Which of these 10 crystals of three elements reaches a band gap of 1.48 eV, within 0.06 eV? We find out by running PBEsol+SOC in GPAW on one candidate after another. The crystal structures had been relaxed beforehand, using PBEsol. Each candidate's mean atomic mass is known in advance, and the table lists it.

```
candidate,mean atomic mass (u)
AlGa2P3 (Imm2),43
Al5GaAs6 (Pmm2),55
AlInP2 (P-4m2),51
ZrHfSe4 (I-4m2),98
Ga6AsP5 (P-4m2),54
Ga2SbN (P-4m2),69
K2PdC2 (P-3m1),42
Ga2SbAs (P-4m2),84
Ga2SbP (P-4m2),73
NiPtS2 (Pmmm),79
```

Among crystals of three elements, a higher mean atomic mass mostly goes with a smaller band gap, according to earlier results. That helps us pick the next candidate. We begin with Al5GaAs6, which gives 1.22 eV. Too low, so we move to a lower mean atomic mass and try AlInP2 (51 u), which gives 1.44 eV. Close enough to 1.48 eV. This crystal is the one we were after.